# Finding the pressure that gives Hf2WMoN4 (C2/m) the wanted mean nearest-neighbour distance

The question is at which pressure the mean nearest-neighbour distance of Hf2WMoN4 (C2/m) reaches 2.2125 Å, within 0.0007 Å. I answer it with r2SCAN calculations in VASP. I can run the calculation at 0, 1.5, 3 and 4.5 GPa and at no other setting.

At 4.5 GPa the result is 2.2073 Å. It is known that pressure usually brings the atoms closer together. The value I have is too low, so I stepped to 3 GPa on the appropriate side and obtained 2.2105 Å. The straight line through the last two results meets the target at about 2.1 GPa. At 1.5 GPa, the closest setting, the result is 2.2138 Å. I found no setting that works. 1.5 GPa and 3 GPa are adjacent settings whose results bracket 2.2125 Å, yet both miss it by more than the tolerance. The nearer one is 1.5 GPa, at 2.2138 Å. Linear interpolation puts the target at roughly 2.1 GPa.

All runs from the steps above appear below in chronological order.

```
pressure (GPa)  mean nearest-neighbour distance (Å)
4.5                                          2.2073
3                                            2.2105
1.5                                          2.2138
```